At which pressure does MgAl2GeC (P3m1) have a density of 3.68 g/cm³, within 0.01 g/cm³? We answer this question with PBEsol calculations in GPAW 26.7.0. Our runs are limited to the settings 0, 1.5, 3, 4.5 and 6 GPa.

At 1.5 GPa, our first run yields 3.57 g/cm³. The current value is too low, and pressure raises the density. The next setting is therefore 4.5 GPa. It returns 3.68 g/cm³. This meets the target of 3.68 g/cm³ within the tolerance, and the search finishes after two runs.